The task: find the strain along [100] under uniaxial stress at which RbLiF2 (C2/c) has a minimum direct gap of 6.56 eV, within 0.01 eV. We use PBE in VASP for each run. The geometry of each crystal was relaxed earlier, using PBEsol. The calculations can be done at -1, 0, +1 and +2 %. No other settings are available.

We start at +1 %. The result is 6.51 eV. This is below the target. One point alone shows no direction, so we add a run at +2 %. It gives 6.49 eV. Draw a straight line through the last two results. It hits the target near -1.5 %. We run at -1 %, the closest setting we have, and get 6.57 eV. That is within the tolerance, so the search stops here.